# On the biaxial strain in the (100) plane required for a given density of Ta2ReMoS8 (Cm)

For Ta2ReMoS8 (Cm), the biaxial strain in the (100) plane is sought at which the density comes to 6.96 g/cm³, within 0.03 g/cm³. Each run is a calculation with PBE+D3(BJ) in VASP 6.6.1. The set of settings at which calculations were possible is limited to -1.2, 0, +1.2 and +2.4 %.

The starting point is 0 %, for which the calculation returns 7.03 g/cm³. Given that the present result is too high, and given that stretching a crystal usually lowers its density, the appropriate next setting is +1.2 %. It gives 6.90 g/cm³. No setting satisfies the requirement. The target, 6.96 g/cm³, falls between the results obtained with the neighbouring settings 0 % and +1.2 %, and neither is within the tolerance. Setting +1.2 % comes nearest, with 6.90 g/cm³. Interpolating linearly between the two gives approximately +0.6 %.